Which share of Zn replaced by Cd gives MgZn2O3 (Cm) the lattice parameter b we want?

We want to know at which share of Zn replaced by Cd the lattice parameter b of MgZn2O3 (Cm) comes to 3.33 Å, allowing 0.01 Å either way. LDA calculations in VASP will tell us. The settings you can choose from are 0, 25, 50, 75 and 100 %, and nothing in between can be run.

The calculation at 75 % comes out at 3.35 Å. The value lies above the target, and one run alone does not show the direction. So we also calculate at 50 % and get 3.30 Å. None of the available settings works. The results for the neighbouring settings 50 % and 75 % lie on either side of 3.33 Å, each outside the tolerance. The best we can offer is 75 %, at 3.35 Å. A straight line between the two results gives about 65 % for the target.